Formation energy across crystals that contain manganese: search for a target value

This search goes through 15 crystals that contain manganese, calculating the formation energy of each in turn with PBE in the unnamed plane-wave code, until one reaches -0.6402 eV/atom within 0.1000 eV/atom.

Known values of mean atomic mass for the candidates are as follows.

| candidate | structure | mean atomic mass (u) |
|---|---|---|
| Nb2MnFe | P4/mmm | 74 |
| CaMnF4 | I4/mcm | 29 |
| MnAl2Co | P4/mmm | 42 |
| TiMnSbAs | P3m1 | 75 |
| MnNi6S8 | Fm-3m | 44 |
| MnSi2 | fluorite | 37 |
| Li4VMnCo2P4 | I-42m | 31 |
| Mn2AlO4 | I4_1/amd | 29 |
| Mn3GaP | Pm-3m | 53 |
| MnRu3 | Cmmm | 90 |
| Mn2AlSb | P2_1 | 65 |
| SrMn2O4 | I4_1/a | 37 |
| Mn3FeNi3Pt | P-4m2 | 74 |
| MnCo2Pd | P4mm | 70 |
| Ca4Mn2Ga2O11 | P4/mmm | 31 |

Guiding the choice is a trend from earlier results for crystals that contain manganese: those with a higher mean atomic mass mostly have a higher formation energy. First up: MnCo2Pd, with a formation energy of 0.0165 eV/atom. With the value too high, Mn3GaP is tried next for its lower mean atomic mass of 53 u. Result: 0.2023 eV/atom. The result for Mn3GaP moved away from the target, against the rule of thumb, so mean atomic mass is not all that counts. The search goes on. Since the result exceeds the target, MnSi2 follows, with a lower mean atomic mass of 37 u, and yields -0.0712 eV/atom. Since the result exceeds the target, CaMnF4 follows, with a lower mean atomic mass of 29 u, and yields -3.1024 eV/atom. Below target, so the search moves to a higher mean atomic mass: Li4VMnCo2P4 at 31 u gives -0.6798 eV/atom. Target reached: Li4VMnCo2P4 gives -0.6798 eV/atom, close enough to -0.6402 eV/atom, after five runs in all.